Which of 11 crystals of space group F-43m has a Fermi velocity of 10.6 ×10⁵ m/s, to within 0.4 ×10⁵ m/s? To find out, the Fermi velocity is calculated for one candidate at a time with PBEsol in GPAW.

The mean nearest-neighbour distance of every candidate is known from earlier calculations and is listed here.

| candidate | mean nearest-neighbour distance (Å) |
|---|---|
| MgCdAgSn | 3.01 |
| VAlRe2 | 2.63 |
| MnCoNi2 | 2.42 |
| Li2PtSb | 2.72 |
| Li2AuSn | 2.79 |
| Mn2CdCo | 2.60 |
| NiCu2Sn | 2.58 |
| LiPtRhBi | 2.77 |
| CoNi2Mo | 2.46 |
| CuAgPtSn | 2.75 |
| LiPdRhBi | 2.76 |

Earlier results for crystals of space group F-43m show that those with a larger mean nearest-neighbour distance mostly have a higher Fermi velocity as well, which helps to guide the choice.

1. The first candidate is CoNi2Mo, with a Fermi velocity of 1.9 ×10⁵ m/s.
2. To bring the value up, the next choice has a larger mean nearest-neighbour distance: LiPtRhBi, at 2.77 Å, giving 2.9 ×10⁵ m/s.
3. That is too low, so the next candidate should have a larger mean nearest-neighbour distance: MgCdAgSn, with 3.01 Å. It gives 10.5 ×10⁵ m/s.

With that result, the search has found its crystal, after three runs.